Which biaxial strain in the plane normal to [001] gives LiF (rock salt) the wanted pressure

The target was a pressure of -2.3 GPa for LiF (rock salt), within 0.1 GPa, reached by varying the biaxial strain in the plane normal to [001]. The calculations used PBEsol in the unnamed code. Runs were possible only at -3, -2.5, -2, -1.5, -1, +0.5, +1, +1.5, +2, +2.5 and +3 %.

The first run, at +1.5 %, gave -1.3 GPa.

The last value came out too high. As stretching a crystal lowers the pressure in it, the appropriate side was clear, and +2.5 % produced -2.0 GPa.

From a straight line through the last two points, the target lay at about +2.93 %. A run at the nearest available setting, +3 %, returned -2.3 GPa.

As this lay within the tolerance, the search stopped here, having used three runs.